Question: which of 11 crystals of space group C2 has a band gap of 1.1 eV, within 0.1 eV? Band gap was calculated one candidate at a time with WC in SIESTA.

For reference, here is the mean nearest-neighbour distance of every candidate, taken from earlier calculations:

<table>
<tr><th>candidate</th><th>mean nearest-neighbour distance (Å)</th></tr>
<tr><td>Al3GaFe2</td><td>2.4932</td></tr>
<tr><td>TaNb3Ge2Se2</td><td>2.6199</td></tr>
<tr><td>In2Cu2Se3S</td><td>2.3901</td></tr>
<tr><td>Si2SnO6</td><td>1.6754</td></tr>
<tr><td>Ta3NbGe2Se2</td><td>2.6115</td></tr>
<tr><td>Cu4SiCO6</td><td>1.6045</td></tr>
<tr><td>MgSc4HfIn2O12</td><td>1.9996</td></tr>
<tr><td>Ge3SnSe8</td><td>2.4267</td></tr>
<tr><td>Si3Se2O4</td><td>1.7776</td></tr>
<tr><td>Ti3Se2O4</td><td>1.9315</td></tr>
<tr><td>Ga4Ag2As2Se3S</td><td>2.4351</td></tr>
</table>

In crystals of space group C2, the mean nearest-neighbour distance and band gap have mostly moved in opposite directions in earlier results: a larger mean nearest-neighbour distance, a smaller band gap. That is used to pick the next candidate.

Ga4Ag2As2Se3S first: 0.0 eV. Too low. Moving to a smaller mean nearest-neighbour distance, I ran MgSc4HfIn2O12 (mean nearest-neighbour distance 1.9996 Å) and got 2.6 eV. Above target, so the next candidate has a larger mean nearest-neighbour distance: Ge3SnSe8 at 2.4267 Å. It gives 1.1 eV. This crystal meets the target within the tolerance. Total: three runs.